Among 9 crystals of space group Cc that contain nitrogen, a crystal is sought whose band gap is 2.27 eV, to within 0.10 eV. For this purpose the band gap is calculated candidate by candidate with PBE using the unnamed plane-wave code.

The candidates are listed below together with their mean atomic mass, which is already known.

```json
[
  {"candidate": "ZrHf3N2", "mean atomic mass (u)": 109},
  {"candidate": "Si3Ge3N8", "mean atomic mass (u)": 30},
  {"candidate": "ZrSi2N4", "mean atomic mass (u)": 29},
  {"candidate": "LaPd3I2N2", "mean atomic mass (u)": 92},
  {"candidate": "Si2GeN4", "mean atomic mass (u)": 26},
  {"candidate": "Hf3RuN2", "mean atomic mass (u)": 111},
  {"candidate": "Hf3Ge3N8", "mean atomic mass (u)": 62},
  {"candidate": "Si2PbN4", "mean atomic mass (u)": 46},
  {"candidate": "TaAlN2O", "mean atomic mass (u)": 50}
]
```

The selection makes use of the observation, from earlier results for crystals of space group Cc that contain nitrogen, that a higher mean atomic mass is mostly accompanied by a smaller band gap.

As the first candidate, Hf3RuN2 is taken. Its band gap comes out as 0.00 eV.

Since the value falls short of the target, a candidate with a lower mean atomic mass is chosen, namely TaAlN2O (50 u). The calculation yields 3.08 eV.

If the last two results are joined by a straight line, the target corresponds to a mean atomic mass of about 66 u. Among the remaining crystals, Hf3Ge3N8, at 62 u, lies nearest. It yields 2.26 eV.

This crystal meets the target of 2.27 eV within the tolerance and is thus the one that was sought. The search required three runs.